## The mean nearest-neighbour distance of Zn2SeS (P-4m2) as a function of biaxial strain in the (110) plane: search for the target value

Sought is the biaxial strain in the (110) plane at which Zn2SeS (P-4m2) has a mean nearest-neighbour distance of 2.359 Å, within 0.001 Å. Calculations with PBE+D3(BJ) in GPAW are used. Only -1.5, -0.75, 0, +0.75 and +1.5 % are supported as settings for new runs.

The first run, at 0 %, gives 2.368 Å.

It is known that stretching a crystal usually moves its atoms apart. With the current value too high, -1.5 % was therefore chosen next, and 2.359 Å was obtained.

This is within the tolerance, and the search ends.